This search looks for the pressure at which the minimum direct gap of H5C9SClO (P-1) equals 1.188 eV within 0.009 eV. Each run is an LDA calculation in VASP. The crystal structures used here had been relaxed beforehand with HSE06+D3. The workflow only runs at a fixed set of settings, so I can choose among 0, 1, 2, 3 and 4 GPa and no other values.

I start at 4 GPa, which gives 1.115 eV.
Because the first run, at the end of the range, gave a value that was too low, I could only move in one direction. I chose 3 GPa and obtained 1.135 eV.
From the last two runs, a linear estimate gives roughly 0.4 GPa. I use 0 GPa, as close as the settings allow, and get 1.272 eV.
A straight line through the last two runs reaches the target at about 1.8 GPa. The nearest available setting is 2 GPa, which gives 1.169 eV.
The results at 0 GPa and 2 GPa bracket the target. A run at 1 GPa, in between, gives 1.213 eV.
No setting meets the target. Settings 1 GPa and 2 GPa are neighbours, and 1.188 eV falls between their results, yet both miss by more than the tolerance. I report 2 GPa as the closest, at 1.169 eV, and note that linear interpolation puts the target near 1.6 GPa.